To find the pressure that brings the maximum zone-centre phonon frequency without LO shift of Sr2HfSnO6 (Fm-3m) to 849 cm⁻¹ within 3 cm⁻¹, runs with PBE in the unnamed plane-wave code are made at several settings. Runs could be performed at 0, 2, 4 and 6 GPa and at no other settings.

Starting at 0 GPa, the value obtained is 807 cm⁻¹. With the first run placed at the extreme end of the range and its result too low, the search could only move in one direction. 2 GPa was therefore tried next, giving 824 cm⁻¹. The last step went the right way but not far enough, so the next run is at 6 GPa, further on. It gives 855 cm⁻¹. Next comes 4 GPa, between 2 GPa and 6 GPa, whose results enclose the target. It gives 840 cm⁻¹. Between 4 GPa and 6 GPa, which are neighbours among the available settings, the target of 849 cm⁻¹ is crossed, yet both results miss the tolerance. Of these, 6 GPa comes closest at 855 cm⁻¹. Linear interpolation places the target near 5.2 GPa.